This section finds the strain along [100] under uniaxial stress that gives AlGaSbAs (Pmm2) a mean nearest-neighbour distance of 2.5369 Å, within 0.0010 Å. All runs used MACE-MPA-0 as implemented in MACE. Only -2, -1, 0, +1 and +2 % are available as settings for the runs.

The first run, at 0 %, gives 2.5480 Å. The current result is too high. Because stretching a crystal usually moves its atoms apart, the search moved to −1 %, which gave 2.5432 Å. A straight line through the last two runs points to about −2.3 %. The run at −2 %, the nearest setting, gives 2.5375 Å. This is within the tolerance, and the search ends.